# Adjustment of the mean nearest-neighbour distance of AuSn (NiAs type) by variation of pressure

Calculations with PBEsol in the unnamed code were used to establish at which pressure the mean nearest-neighbour distance of AuSn (NiAs type) comes to 2.7959 Å, with a tolerance of 0.0020 Å. No settings other than 0, 2, 4 and 6 GPa are accessible in the calculations.

Starting at 0 GPa gave 2.8136 Å. It is known that pressure usually brings the atoms closer together. Because the current value is too high, 2 GPa was chosen next, and it yielded 2.7959 Å. The required value of 2.7959 Å is reproduced within the tolerance. No further settings were tried.